Thickness of a hydrogen-capped film with (111) faces needed for a chosen minimum direct gap in Ge (diamond)

Question: at which thickness of a hydrogen-capped film with (111) faces does the minimum direct gap of Ge (diamond) reach 0.442 eV, within 0.010 eV? We answer this with WC calculations in GPAW. The crystal structures were relaxed beforehand with PBEsol. The list of possible settings is fixed: 9.8, 13.1, 16.4 and 19.7 Å. Runs at other settings are not possible.

The search begins at 16.4 Å, with a result of 0.261 eV. The result lies below the target. A second run at 19.7 Å should show the direction. It gives 0.219 eV. We moved in the wrong direction. So we switch to the other side and try 13.1 Å. The result is 0.330 eV. Not far enough yet. Continuing in the same direction, we try 9.8 Å. This gives 0.443 eV. That is within the tolerance of the target. The search ends here.

This table gathers all runs described so far. Each row is one run, in order.

| thickness (Å) | minimum direct gap (eV) |
|---|---|
| 16.4 | 0.261 |
| 19.7 | 0.219 |
| 13.1 | 0.330 |
| 9.8 | 0.443 |